**Biaxial strain in the (001) plane as a route to a target volume per atom in CdHg2Te3 (C2)**

Calculations with PET-MAD-S 1.6 in UPET 0.3.1 are used to find at which biaxial strain in the (001) plane the volume per atom of CdHg2Te3 (C2) comes to 33.669 Å³, within 0.080 Å³. Runs could be performed at -1.2, 0, +1.2 and +2.4 % and at no other settings.

The search begins at +2.4 %, which gives 34.198 Å³. The value so far was too high. Since stretching a crystal usually gives it more volume, the next run moved to +1.2 %, which gave 33.673 Å³. So +1.2 % is the answer, with a value of 33.673 Å³, found after two runs.